Finding the number of layers at which B4PN3 (R-3m) reaches a set minimum direct gap

Question: at which number of layers does the minimum direct gap of B4PN3 (R-3m) reach 4.40 eV, within 0.03 eV? I answer it with HSE06@PBE calculations in GPAW 26.7.0. The geometries come from an earlier relaxation with r2SCAN+D3(BJ). Runs are possible at 1, 2, 3 and 5 layers only, so I have to work with those points.

I start at 1 layer, which gives 4.68 eV. My first run was at one end of the range of settings, and its value came out too high. That leaves only settings on one side, so I ran 3 layers next. It gives 4.18 eV. The target is bracketed by 1 layer and 3 layers. Next run at 2 layers: 4.38 eV. That is within the tolerance, so I stop here after three runs.